**Searching crystals that contain selenium for a target density**

Which of 12 crystals that contain selenium has a density of 5.24 g/cm³, within 0.10 g/cm³? The density is calculated for one candidate at a time. The calculations use rev-vdW-DF2 in VASP 6.6.1. Each candidate comes with a known mean atomic mass. The values are listed here.

| candidate | mean atomic mass (u) |
|---|---|
| PtSeS (P6_3mc) | 102.0 |
| TaW3SeS7 (P3m1) | 86.3 |
| NiPSe3 (R-3) | 65.3 |
| ZrHfSe4 (P-3m1) | 97.6 |
| HfW2MoSe8 (P1) | 106.2 |
| Ga5InSe9 (P31m) | 78.3 |
| HfNbMoSe6 (P3m1) | 93.5 |
| Ta3MoSe8 (Imm2) | 105.9 |
| WMoSe3S (Pm) | 91.5 |
| Hf2TeSeS2 (Cm) | 104.6 |
| In4Se3S (Cm) | 91.0 |
| Ta2W2Te7Se (Pm) | 141.8 |

The choice is guided by earlier results. In crystals that contain selenium, the mean atomic mass and the density mostly rise together. A higher mean atomic mass points to a higher density.

The first calculation is for ZrHfSe4. It gives a density of 6.49 g/cm³. The value is too high. The next crystal, Ga5InSe9, has a lower mean atomic mass: 78.3 u. It gives 5.66 g/cm³. Use a straight line through the two latest results. It suggests a mean atomic mass of about 68.5 u. The nearest candidate left is NiPSe3, at 65.3 u. It gives 5.19 g/cm³. The search ends here. This crystal is the one sought.